At what thickness of a film with (10-10) faces does the mean nearest-neighbour distance of CdSe (wurtzite) come to 2.563 Å, within 0.002 Å? This is settled by calculations with GPAW using PBEsol. Only the settings 3.7, 7.5, 11.2 and 14.9 Å are accessible to the calculations, which restricts the comparison to these points.

At 11.2 Å, the initial calculation yields 2.582 Å. Being too high, the value calls for a second run to find the direction, and at 3.7 Å this yields 2.560 Å. The values at 3.7 Å and 11.2 Å fall on either side of the target, which leads to a calculation at 7.5 Å between them, with the result 2.564 Å. This value is within the tolerance of the target, so no further runs were needed, and the search was complete after three runs.